One by one, 16 crystals that contain phosphorus are calculated with PET-OMat-S+D3(BJ) in UPET, with the goal of finding a shear modulus of 42 GPa within 4 GPa. Each candidate's volume per atom is known from earlier calculations. These values are shown below.

```
candidate        structure  volume per atom (Å³)
MgCdGe2P4              I-4                21.962
Ga4Sb2AsP            I-42m                25.056
B6Sb5P                P31m                16.577
In2SbP              Pmn2_1                29.925
MgPbP2               I-42d                26.073
TaPBr8                P2/m                28.843
BP             zinc blende                11.405
In2PBr              Pmn2_1                28.921
CsCdP               P4/nmm                28.963
B2PN                    Cm                 9.504
CsZnP                P-6m2                27.880
Al2AsP              Pmn2_1                21.452
Al2GaInSbAsP2           Cm                24.073
Al4As3P              P-43m                22.104
Zn2PBr                P3m1                23.422
Al4GaP5                R3m                20.242
```

For crystals that contain phosphorus, earlier results indicate that the shear modulus is mostly lower where the volume per atom is larger. This relation helps in choosing which candidate to try. The search starts with Al2GaInSbAsP2, whose shear modulus is found to be 28 GPa. This is too low, so a crystal with a smaller volume per atom is chosen next: MgCdGe2P4, with a volume per atom of 21.962 Å³. It gives 34 GPa. A linear estimate from the last two results suggests a volume per atom near 19.147 Å³. The closest remaining candidate is Al4GaP5, with 20.242 Å³, which yields 48 GPa. The last two results, joined by a straight line, point to a volume per atom of about 20.979 Å³. We take Al2AsP, whose volume per atom of 21.452 Å³ is closest, and obtain 42 GPa. The search thus ends with this crystal, which matches the target of 42 GPa within the tolerance. In total it took four runs.